I looked for one of 8 crystals of space group I4_1/amd that contain nitrogen with a density of 1.9 g/cm³ within 0.1 g/cm³, calculating the candidates one by one with PET-OMat-S+D3(BJ) in UPET 0.3.1. The mean atomic mass of each candidate, which was already available, is shown in the table that follows.

| candidate | mean atomic mass (u) |
|---|---|
| Li3BN2 | 9.94 |
| BaNa4N2 | 36.76 |
| YAlN2 | 35.98 |
| YScN2 | 40.47 |
| Li3InN2 | 27.28 |
| Li3GaN2 | 19.76 |
| YGaN2 | 46.66 |
| YInN2 | 57.94 |

Past results for crystals of space group I4_1/amd that contain nitrogen show the mean atomic mass and density rising together for the most part, with a higher mean atomic mass generally meaning a higher density. That shaped the order of the search.

For Li3GaN2, the first candidate, the density came out as 3.0 g/cm³. With the result too high, I turned to Li3BN2, which has a lower mean atomic mass (9.94 u), and obtained 1.9 g/cm³. This crystal fits the target, so no further candidates needed checking.